# Selection of crystals that contain ruthenium by formation energy

Among 11 crystals that contain ruthenium, one is sought whose formation energy equals −0.924 eV/atom, to within 0.040 eV/atom. Candidates are calculated one after another with PBEsol, using the unnamed code. The mean nearest-neighbour distances of the candidates are known from previous calculations and are given below.

| candidate | structure | mean nearest-neighbour distance (Å) |
|---|---|---|
| TaCuRu2 | Heusler | 2.63 |
| Ru2SnPbO6 | P4/mmm | 2.12 |
| RuWO4 | P-42_1m | 1.93 |
| NiIr2RuSi8 | Cmmm | 2.38 |
| TaNbRu2 | P4mm | 2.69 |
| Ru3OsSb8 | C2/m | 2.62 |
| TaRu2W | Heusler | 2.70 |
| YRu2Si2 | I4/mmm | 2.51 |
| CoRu2Sn | Pm-3m | 2.59 |
| LaCd2Ru2B | P4/mmm | 2.45 |
| Ru2SiGe | Heusler | 2.56 |

For crystals that contain ruthenium, the mean nearest-neighbour distance and the formation energy have been found to rise together in most cases, which informs the selection of the next candidate. For TaNbRu2, the first candidate, the formation energy is found to be −0.252 eV/atom. The value lies above the target. The next candidate is therefore NiIr2RuSi8, with a smaller mean nearest-neighbour distance of 2.38 Å, and its calculation yields −0.479 eV/atom. As the result is too high, Ru2SnPbO6 is chosen next, its mean nearest-neighbour distance of 2.12 Å being smaller. It produces −0.937 eV/atom. The result matches the target of −0.924 eV/atom, so this crystal is the one sought, found after three runs.